The search covers 13 films that contain antimony and seeks an ionisation energy of 4.570 eV, within 0.080 eV. Each step is one PBEsol calculation in VASP. The mean nearest-neighbour distance of each candidate is known from earlier calculations and listed below.

```
candidate          crystal structure                    film  mean nearest-neighbour distance (Å)
KSbF6(001)                     Fm-3m                   9.0 Å                                 1.99
Sb2PClO(100)                  P4/nmm                   7.8 Å                                 2.39
AlGa2Sb2As(11-20)               P3m1                   6.4 Å                                 2.55
Al3GaSb3P(010)                    Cm                   4.2 Å                                 2.47
In4SbAsP2(010)                    Cm                   4.3 Å                                 2.54
GaInSbP(11-20)                   R3m                   6.4 Å                                 2.46
BSbO4(100)                       I-4                  12.0 Å                                 1.53
GaSb(110)                zinc blende                   8.6 Å                                 2.64
BiSb3Te4Se2(010)                  Cm                   6.3 Å                                 2.77
Al3Sb2P(110)                       –  13 Å, P at the surface                                 2.52
LaZnSbO(100)                  P4/nmm                   8.4 Å                                 2.44
AlGa3Sb4(010)                     Cm                  10.8 Å                                 2.64
Ga3SbAs2(100)                   Imm2                   4.1 Å                                 2.44
```

For films that contain antimony, a larger mean nearest-neighbour distance has mostly gone with a lower ionisation energy in earlier results, and the choice follows this.

The search starts with Ga3SbAs2(100), which gives 5.082 eV.

To lower the result, the next crystal has a larger mean nearest-neighbour distance: AlGa2Sb2As(11-20), 2.55 Å, giving 4.856 eV.

Since the value is too high, the next candidate has a larger mean nearest-neighbour distance: GaSb(110), with 2.64 Å. Result: 4.532 eV.

The search is over: this is the crystal sought. Total: three runs.